Strain along [1-100] under uniaxial stress and the volume per atom of AlW6SiC4 (P-6m2)

For AlW6SiC4 (P-6m2), the question is which strain along [1-100] under uniaxial stress gives a volume per atom of 12.00 Å³ within 0.01 Å³. Each run is a MACE-MPA-0 calculation in MACE. Calculations are available only at -2, -1, 0, +1 and +2 %.

At +1 %, the starting point, the result is 12.04 Å³. The current result is too high, and stretching a crystal usually gives it more volume. The search therefore moves to 0 %. This gives 12.00 Å³. This is within the tolerance of the target, and the search ends after two runs.